The aim here is to find which of 12 crystals that contain lead has a shear modulus of 39.6 GPa within 2.0 GPa, calculating the shear modulus with PET-OMat-S in UPET for one candidate at a time. For each candidate, the volume per atom is already known from previous calculations and is shown below.

| candidate | structure | volume per atom (Å³) |
|---|---|---|
| Sn2Pb2TeSe2S | P4/mmm | 29.72 |
| PbTe | rock salt | 35.49 |
| SnPb3Se4 | Cmmm | 29.48 |
| Cs2CdPbBr5Cl | P4/mmm | 38.53 |
| Ge3Pb2C3 | P3m1 | 17.60 |
| Si2PbN4 | P2_1/m | 13.25 |
| AuRhPb4 | I422 | 24.68 |
| Pb2SeS | P4/mmm | 28.61 |
| Si3Ge5Pb3C | P3m1 | 24.95 |
| SnPbSe2 | R-3m | 28.90 |
| NbVGa2Pb4O12 | I4/mmm | 12.64 |
| PtSnPb4C4 | P3m1 | 20.20 |

Among crystals that contain lead, a larger volume per atom has mostly gone along with a lower shear modulus in earlier results, which served as a guide in this search.

Si2PbN4 is taken first, and its shear modulus comes to 59.4 GPa. The value is too high, which points to a crystal with a larger volume per atom, and PtSnPb4C4, whose volume per atom is 20.20 Å³, yields 19.0 GPa. Drawing a straight line through the last two points gives a volume per atom of roughly 16.66 Å³ for the target, and the nearest remaining candidate, Ge3Pb2C3 (17.60 Å³), yields 39.1 GPa. The value is close enough to 39.6 GPa to identify this crystal as the one sought, after three runs.